Using rSCAN in GPAW, I went through 13 crystals that contain gallium one at a time to find one with a minimum direct gap of 0.215 eV, allowing 0.050 eV. All structures had been relaxed with PBE first, and the calculations here were done on those. The table below gives the known mean atomic mass of each candidate.

\begin{tabular}{lr}
\hline
candidate & mean atomic mass (u) \\
\hline
GaAuAsCl (I2\_12\_12\_1) & 94 \\
AlGa2P3 (Cmc2\_1) & 43 \\
Ga3As2P (P3m1) & 65 \\
GaTlTeSe (C2) & 120 \\
GaP (wurtzite) & 50 \\
Al2Ga3InN6 (P3m1) & 38 \\
GaInP2 (P3m1) & 62 \\
Ga2CoO4 (spinel) & 37 \\
GaAgAsCl (I2\_12\_12\_1) & 72 \\
GaAlP2 (P-4m2) & 40 \\
ScGaIn2N4 (P3m1) & 50 \\
YGa6InN8 (P-42m) & 46 \\
Ga3SbAs2 (Imm2) & 80 \\
\hline
\end{tabular}

Among crystals that contain gallium, earlier results showed mean atomic mass and minimum direct gap mostly moving in opposite directions: a higher mean atomic mass usually meant a smaller minimum direct gap. This guided the choice. First I calculated Al2Ga3InN6. Its minimum direct gap was 1.274 eV. Since the value was too high, I went for Ga3SbAs2, with a higher mean atomic mass of 80 u. It came out at 0.207 eV. That was within the tolerance of the target, so this crystal was the one I was looking for.